Here we have 9 crystals of four elements, and we want the one whose mean nearest-neighbour distance is 1.8766 Å, give or take 0.0400 Å. The mean nearest-neighbour distance of each candidate gets calculated with PET-OMat-S+D3(BJ) in UPET 0.3.1, one after the other. What we have to start with is the mean atomic mass of each one:

| candidate | mean atomic mass (u) |
|---|---|
| CaMg2BiP (P3m1) | 66 |
| AlGa3SbAs3 (Cm) | 73 |
| InAgAsI (R3m) | 106 |
| BiSb3Te4S2 (R3m) | 115 |
| SeC2S2N2 (Pnma) | 28 |
| LuScAlN3 (Imm2) | 48 |
| Ga4Te2SeS (Cm) | 81 |
| AlGa2Sb2As (Imm2) | 81 |
| MgCdSeS (R3m) | 62 |

Here is what guides the choice: among crystals of four elements, a higher mean atomic mass mostly goes with a larger mean nearest-neighbour distance, going by earlier results.

The first candidate is InAgAsI, and it gives 2.6337 Å. The result exceeds the target, and the search turns to a lower mean atomic mass. The choice is MgCdSeS, at 62 u, which yields 2.4919 Å. That is too high, so a crystal with a lower mean atomic mass comes next: SeC2S2N2, with a mean atomic mass of 28 u. It gives 1.4709 Å. Drawing a straight line through these two points, the target falls near a mean atomic mass of 42 u. Closest among the remaining crystals is LuScAlN3 (48 u), which gives 2.1427 Å. Between 28 u and 48 u: that's the mean atomic mass the wanted crystal should have, judging by the results and the rule we followed. Unfortunately, none of the untried candidates has a mean atomic mass in that interval, so there's nothing left to pick. Of the four runs we made, the one that got nearest was for LuScAlN3, at 2.1427 Å.